Task: find the pressure at which Y (hcp) has a volume per atom of 30.480 Å³ (tolerance 0.100 Å³). Method: SCAN, in GPAW 26.7.0. The admissible settings are 0, 1, 2 and 4 GPa, and no others.

First run, at 0 GPa: 33.242 Å³. It is known that pressure lowers the volume per atom. With the value too high, the search moves to 1 GPa, which gives 32.464 Å³.

By a straight line through the last two points, the target lies at about 3.6 GPa. Next run at 4 GPa, the nearest possible setting, gives 30.489 Å³. The target is 30.480 Å³, and this result is within the tolerance. Total: three runs.